A target effective electron mass among crystals of space group P3m1

The search covers 11 crystals of space group P3m1 and seeks an effective electron mass of 0.103 mₑ, within 0.020 mₑ. Each step is one PBEsol calculation in Quantum ESPRESSO. Each candidate's minimum direct gap, as found in earlier calculations, is given in the table.

| candidate | minimum direct gap (eV) |
|---|---|
| SrAlGeH | 1.3 |
| MgZn3TeS3 | 0.3 |
| Ga3InN4 | 0.7 |
| YAl2InN4 | 1.3 |
| Zn3BeO4 | 1.3 |
| CsNaSnF6 | 5.2 |
| CsRbHfF6 | 7.3 |
| Al2In6AsP7 | 0.9 |
| Cd6Te5Se | 0.4 |
| YScO3 | 4.0 |
| Al4GaBN6 | 3.5 |

For crystals of space group P3m1, a larger minimum direct gap has mostly gone with a larger effective electron mass in earlier results, and the choice follows this.

CsNaSnF6 is calculated first and gives 0.639 mₑ. To lower the result, the next crystal has a smaller minimum direct gap: Al2In6AsP7, 0.9 eV, giving 0.083 mₑ. The search is over: this is the crystal sought. Total: two runs.